For SiGePb2C4 (P3m1), I want the pressure that puts the minimum direct gap at 0.91 eV, within 0.03 eV. The runs use GLLB-SC in GPAW 26.7.0. Before these calculations, the structures were relaxed with PBE. My calculations cover 0, 5, 10 and 15 GPa and nothing else.

Starting at 0 GPa, I get 0.46 eV. The first run uses the setting at one end of the range and gives a value that is too low. Only settings on one side remain, so 10 GPa comes next. It gives 0.91 eV. With this, the search is done. The result is within the tolerance, and it took two runs.